This search looks for the biaxial strain in the (001) plane at which HfTi2IrSi4 (Pm) has a mean nearest-neighbour distance of 2.4787 Å, within 0.0030 Å. Each run uses r2SCAN in VASP 6.6.1. Runs are available only at -1.2, 0, +1.2 and +2.4 %.

Run one is at 0 % and gives 2.4974 Å. So far the result is too high. Because stretching a crystal usually moves its atoms apart, the search moved to -1.2 %. That run gave 2.4778 Å. This value lies close enough to the target of 2.4787 Å. The search is complete.